This search sought the biaxial strain in the (0001) plane giving NiO (R-3m) a mean nearest-neighbour distance of 2.14 Å, within 0.01 Å. All runs used PET-OMat-S with UPET. Runs were possible only at -1.5, 0, +1.5 and +3 %.

The first run, at +1.5 %, gave 2.12 Å.

It is known that stretching a crystal usually moves its atoms apart. Because the current value was too low, +3 % was chosen next. It gave 2.14 Å. This was close enough to 2.14 Å to end the search. In total it took two runs.